# Screening crystals of space group I-4m2 that contain phosphorus for a given density of states near the Fermi level

The aim of this search is a density of states near the Fermi level of 0.16 states/eV per atom within 0.02 states/eV per atom among 9 crystals of space group I-4m2 that contain phosphorus. The density of states near the Fermi level of each candidate was calculated individually with PBEsol in Quantum ESPRESSO. For reference, the candidates and their mean nearest-neighbour distance, known from earlier calculations, are:

```
candidate  mean nearest-neighbour distance (Å)
Ga2SbP3                                 2.4182
CaMnCoP2                                2.3551
Ga2InBi2P                               2.6187
AlSb2AsP2                               2.5203
GaSb2AsP2                               2.5187
GaIn2Bi2P                               2.6703
CaMnFeP2                                2.3560
CaCoNiP2                                2.3790
BaNiAgP2                                2.5919
```

To choose among the candidates, I relied on earlier results for crystals of space group I-4m2 that contain phosphorus: in these, the density of states near the Fermi level is mostly lower where the mean nearest-neighbour distance is larger.

For the first candidate, GaIn2Bi2P, the calculation gives 0.09 states/eV per atom. Because this is too low, I picked Ga2InBi2P next, with a smaller mean nearest-neighbour distance (2.6187 Å). The calculation yields 0.15 states/eV per atom. That is within the tolerance of the target, and I stopped the search at this crystal.